Finding the share of Ba replaced by Ca at which BaTiO3 (cubic perovskite) reaches the wanted mean nearest-neighbour distance

At what share of Ba replaced by Ca does the mean nearest-neighbour distance of BaTiO3 (cubic perovskite) come to 2.139 Å, within 0.004 Å? The runs below, done with PBE in Quantum ESPRESSO, answer this. Keep in mind that we can run it at 0, 25, 50, 75 and 100 %, and at no other setting.

At 75 %, the first calculation gave 2.119 Å.
That is too low, and from one run alone it isn't clear which way to go, so the second run was at 25 %. It gave 2.160 Å.
Drawing a straight line through the last two results puts the target at roughly 51 %. The closest setting I could use was 50 %, and it gave 2.138 Å.
This result is close enough to 2.139 Å, so no further runs are needed. The search took three runs in total.

Here are all the runs described above, in the order I made them.

```
share replaced (%)  mean nearest-neighbour distance (Å)
75                                                2.119
25                                                2.160
50                                                2.138
```